Using PBEsol in FLEUR, we calculate the band gap of 10 crystals that contain magnesium, one at a time, until we find one at 2.30 eV within 0.20 eV. All calculations start from crystal structures relaxed with PBE. The mean atomic mass of the candidates is already available and is listed here.

```
candidate    structure  mean atomic mass (u)
MgHf2ZnO6           R3                  54.3
MgCdPb2O4           Pm                  76.9
SrMg2Sb2         P-3m1                  76.0
MgSiO3             R3c                  20.1
Mg2ZnPt3          R-3m                 116.5
Li3MgAg4         Im-3m                  59.6
MgTaHg6          P-6m2                 176.1
MgSn3         P6_3/mmc                  95.1
MgCdHg2Te3S         Pm                 119.1
Mg2PBr             R3m                  39.9
```

Among crystals that contain magnesium, a higher mean atomic mass usually goes with a smaller band gap, according to earlier results. This helps us decide which candidate to try next.

Starting with Li3MgAg4, we find a band gap of 0.00 eV. The value lies below the target, so we turn to MgSiO3, whose mean atomic mass of 20.1 u is lower. It comes out at 5.02 eV. Drawing a straight line through the last two results, we expect the target near a mean atomic mass of 41.5 u. The closest remaining candidate is Mg2PBr, at 39.9 u, which gives 0.34 eV. So the search ends without a match. Going by the results so far and the rule that guided the search, the crystal we want should have a mean atomic mass between 20.1 u and 39.9 u, but none of the untried candidates falls in that range. The closest result was that of Mg2PBr, at 0.34 eV.